The question is which biaxial strain in the (001) plane gives W2O5 (Cmmm) a mean nearest-neighbour distance of 1.915 Å, to within 0.001 Å, and it is answered by optB88-vdW calculations in CP2K 2026.2. Here the available settings are -0.5, 0, +0.5 and +1 %, and results exist for no others.

A first calculation at 0 % yields 1.904 Å.
As the value we have is too low, we use the fact that stretching a crystal usually moves its atoms apart to decide where to go next. This points to +0.5 %, for which the calculation gives 1.910 Å.
Drawing a straight line through the last two results, we expect the target near +0.92 %. We therefore run at +1 %, the closest available setting, and obtain 1.915 Å.
With this result inside the tolerance, the search is finished.